# A crystal with a set density of states at the Fermi level, chosen from crystals that contain aluminium

This section searches 12 crystals that contain aluminium for one whose density of states at the Fermi level is 0.43 states/eV per atom, within 0.02 states/eV per atom. Each candidate is calculated in turn with PBE in Quantum ESPRESSO 7.5.

The mean atomic mass of each candidate is already known and is listed below.

| candidate | structure | mean atomic mass (u) |
|---|---|---|
| ZnAlCuP2 | Pmmm | 43.57 |
| AlGaPN | Pmm2 | 35.42 |
| TiAlBi2O6 | P4/mmm | 58.88 |
| Al4Ni3Pt | P4/mmm | 59.89 |
| Al2Ga2AsN3 | Cm | 38.79 |
| AlCu7 | P2/m | 58.98 |
| AlB2 | P6/mmm | 16.20 |
| Al5Co3Ni2 | Cmmm | 42.91 |
| YAl2Si2 | P-3m1 | 39.81 |
| AlInCu2Pt2 | P-6m2 | 109.84 |
| AlRu3W3Si2 | P-62m | 104.21 |
| Al2AsN | P3m1 | 35.72 |

The search is guided by earlier results for crystals that contain aluminium, in which those with a higher mean atomic mass mostly also have a higher density of states at the Fermi level. AlB2 is calculated first. Its density of states at the Fermi level is 0.12 states/eV per atom. The result is too low. Turning to a higher mean atomic mass, the next candidate is TiAlBi2O6 (58.88 u), which gives 0.31 states/eV per atom. With the value too low, a candidate with a higher mean atomic mass follows. Al4Ni3Pt, whose mean atomic mass is 59.89 u, gives 0.42 states/eV per atom. The crystal therefore meets the condition, and no further candidates need to be checked.